Screening of crystals of space group Imm2 for minimum direct gap

Which of 13 crystals of space group Imm2 has a minimum direct gap of 0.612 eV, to within 0.050 eV? To answer this, the minimum direct gap is calculated for individual candidates in turn, using LDA in CP2K. The geometries were taken from an earlier relaxation with r2SCAN.

The mean atomic masses of the candidates are known beforehand and are tabulated below.

| candidate | mean atomic mass (u) |
|---|---|
| YScGaN3 | 40.9 |
| Al2Ga2InAs5 | 68.3 |
| GaB2N3 | 22.2 |
| Ga5As3P2 | 63.5 |
| Si3Ge2 | 45.9 |
| Zn5SeS4 | 53.4 |
| Al2Ga3Sb5 | 87.2 |
| Al2Ga3P5 | 41.8 |
| Al2Ga2InN5 | 37.8 |
| ZnCdHgTe3 | 126.9 |
| Mg4Cd3O7 | 39.0 |
| Al2Ga2InP5 | 46.3 |
| Ga2In3P5 | 63.9 |

Among crystals of space group Imm2, a higher mean atomic mass has in earlier results mostly gone with a smaller minimum direct gap. The choice of candidates is guided accordingly.

The first candidate is Al2Ga3P5, whose minimum direct gap comes out as 1.526 eV. The result lies above the target, so Ga2In3P5 is taken next because of its higher mean atomic mass of 63.9 u. It gives 0.605 eV. This is the crystal in question, and no further candidates are examined.